The aim is to find the thickness of a film with (101) faces at which PdPb2 (I4/mcm) has a mean nearest-neighbour distance of 2.88 Å (tolerance 0.01 Å). Calculations were run with PBE in VASP. The available settings are limited to 4.5, 6.8, 9.1 and 11.3 Å.

The first run, at 11.3 Å, gives 2.90 Å. The first run used a setting at one end of the available range, and its value was too high. Only settings on one side therefore remain, and the next is 9.1 Å, which gives 2.88 Å. This meets the target within the tolerance, and the search finished after two runs.